The search concerns 9 crystals that contain arsenic, of which one with a density of 8.078 g/cm³ (within 0.200 g/cm³) is wanted. Each density is calculated separately with WC in GPAW 26.7.0.

Each candidate is listed below with its mean atomic mass, known in advance.

| candidate | structure | mean atomic mass (u) |
|---|---|---|
| GaInSbAs | Pmm2 | 95.3 |
| NbAs | NiAs type | 83.9 |
| Al2GaAs2P | P3m1 | 50.8 |
| KMgAs | P4/nmm | 46.1 |
| InAs | wurtzite | 94.9 |
| AlInAs2 | P4/mmm | 72.9 |
| NbAs | I4_1md | 83.9 |
| GaAlAs2 | R3m | 61.6 |
| TaAs | WC type | 127.9 |

For crystals that contain arsenic, a higher mean atomic mass has mostly been found together with a higher density. The next candidate is chosen on this basis.

1. For Al2GaAs2P, taken first, the density is found to be 3.810 g/cm³.
2. As the value is too low, NbAs (NiAs type) is calculated next, its mean atomic mass being higher at 83.9 u. The result is 8.115 g/cm³.

The target value of 8.078 g/cm³ is reached with this crystal, after two runs in total.